Aim: among 11 films with (11-20) faces, find one with a surface energy of 2.2 J/m², within 0.1 J/m². Candidates are calculated one by one with PET-OMAD-S in UPET. From earlier calculations, the candidates have the following mean nearest-neighbour distances:

```
candidate	crystal structure	film	mean nearest-neighbour distance (Å)
CaPbS2(11-20)	R-3m	4.1 Å	2.661
Al3In2P5(11-20)	R3m	8.0 Å	2.390
Ge3TeSeS(11-20)	P3m1	5.9 Å	2.491
HfTaN2(11-20)	P-6m2	6.0 Å	2.084
TaWN2(11-20)	P-6m2	4.4 Å	2.075
GeBiTe2(11-20)	R-3m	6.2 Å	2.954
Zn3CuAg(11-20)	P3m1	4.2 Å	2.501
Al2In(11-20)	CdI2 type	7.5 Å	2.809
SiGe2Pb(11-20)	R3m	6.3 Å	2.510
ScAlInN3(11-20)	P3m1	7.8 Å	2.069
MgPb3(11-20)	P-6m2	7.0 Å	3.095
```

Earlier results for films with (11-20) faces show that a larger mean nearest-neighbour distance mostly goes with a lower surface energy, which guides the choice.

The first candidate, Ge3TeSeS(11-20), gives 0.5 J/m². Since the result falls short of the target, the next candidate is chosen with a smaller mean nearest-neighbour distance. This is ScAlInN3(11-20), with a mean nearest-neighbour distance of 2.069 Å, and its calculation yields 2.2 J/m². This crystal is the one the search was looking for.